This search looked among 12 crystals that contain carbon for one with an elastic constant C33 of 319.9 GPa, within 20.0 GPa. Candidates were calculated one after another using PET-OMAD-S in UPET 0.3.1. Before the search, the formation energy of each candidate was already known from earlier calculations:

| candidate | formation energy (eV/atom) |
|---|---|
| Sc2Pb2P2C (P-6m2) | −0.14 |
| CsSc2AsC (P4mm) | −0.45 |
| Zr2Ta2SiC3 (R3m) | −0.76 |
| Nb5Al2C3 (R-3m) | −0.59 |
| TaNbC (P3m1) | −0.60 |
| Zr2Nb2CN3 (P4mm) | −1.43 |
| ZnGeSeC (R3m) | 0.19 |
| TiNb2CN2 (P3m1) | −1.22 |
| ZrHf4C5 (R-3m) | −0.99 |
| V2SiC (P4/mmm) | 0.15 |
| Zr3Hf3Al6C10 (P-3m1) | −0.61 |
| Ta2NbCN2 (P3m1) | −1.03 |

For crystals that contain carbon, earlier results indicated that the elastic constant C33 is mostly lower where the formation energy is higher. This was used to pick candidates.

1. ZrHf4C5 was taken as the first candidate. Its elastic constant C33 was 396.2 GPa.
2. The result was above the target, and the next candidate was chosen with a higher formation energy. This was Zr2Ta2SiC3 (−0.76 eV/atom), which gave 308.4 GPa.

This was the crystal that had been looked for, and the search ended after two runs.